For HgTe (zinc blende), we look for the share of Hg replaced by Cd at which the density comes to 5.666 g/cm³, allowing a deviation of 0.100 g/cm³. Each run uses revTPSS in VASP. Calculations are available only at the following settings: 0, 25, 50, 75 and 100 %.

To start, we try 25 %, which gives 7.155 g/cm³. The value is too high, but one result does not show the direction. A second run at 75 % gives 6.164 g/cm³.

Moving further in the same direction, to 100 %, we obtain 5.661 g/cm³. This is within the tolerance, so the search ends. For exactly 5.666 g/cm³, interpolation between the runs gives about 99.8 %.